The target is a band gap of 1.26 eV for Zr2HfGeO8 (P-4m2), with a tolerance of 0.01 eV. The setting varied is pressure, and each point is calculated with PBEsol in VASP 6.6.1. Calculations are available only at 0, 4, 8, 12 and 16 GPa.

A first calculation at 0 GPa returns 1.11 eV. Too low a value from the first run, made at the outermost setting, leaves one side to search. Running 8 GPa next yields 1.25 eV. This meets the target within the tolerance, which ends the search.